Goal: find which of 9 crystals with the zinc-blende structure has a density of 7.90 g/cm³, within 0.20 g/cm³. The density is calculated for one candidate at a time with PBE in VASP 6.6.1. The table gives the mean atomic mass of each candidate, known in advance.

```
candidate  mean atomic mass (u)
TaBr                     130.43
TaSn                     149.83
CoSi                      43.51
NaI                       74.95
CdI                      119.66
RuSe                      90.02
BeSe                      43.99
TiTa                     114.41
EuS                       92.01
```

For crystals with the zinc-blende structure, earlier calculations found a higher density mostly where the mean atomic mass is higher. The next candidate is picked on that basis. Starting with TiTa: 7.50 g/cm³. That is below the target, so the next candidate should have a higher mean atomic mass: CdI, whose mean atomic mass is 119.66 u. It gives 4.03 g/cm³. The result for CdI moved away from the target, against the rule of thumb, so the mean atomic mass is not all that counts. The search goes on. To raise the result, the next crystal has a higher mean atomic mass: TaSn, at 149.83 u. Its calculation gives 7.92 g/cm³. Close enough to 7.90 g/cm³, so this crystal is the one looked for.